Target: a volume per atom of 24.2 Å³, within 0.6 Å³. Candidates: 13 crystals of space group P-4m2. I calculate them one by one with PBEsol, in VASP.

The mean atomic mass is known in advance for all candidates:

| candidate | mean atomic mass (u) |
|---|---|
| BeGeSb2 | 81 |
| ZnAs2C | 57 |
| CdSiN2 | 42 |
| GaAlN2 | 31 |
| YBiO2F2 | 61 |
| LiTlS2 | 69 |
| LiTlSe2 | 92 |
| TlAgS2 | 94 |
| GaInP2 | 62 |
| BeAs2C | 43 |
| Tl2SbP3 | 104 |
| Sr2PbSe3 | 103 |
| SiGe2Sn | 73 |

My choice follows earlier results for crystals of space group P-4m2, in which the volume per atom is mostly larger where the mean atomic mass is higher.

I begin with GaAlN2 and get a volume per atom of 10.9 Å³.

Below target. The next choice is BeGeSb2, with a higher mean atomic mass of 81 u, giving 25.1 Å³.

A linear estimate gives a mean atomic mass of about 78 u. Among the remaining candidates, SiGe2Sn is closest with 73 u. It gives 24.6 Å³.

That is the crystal sought. I needed three runs to find it.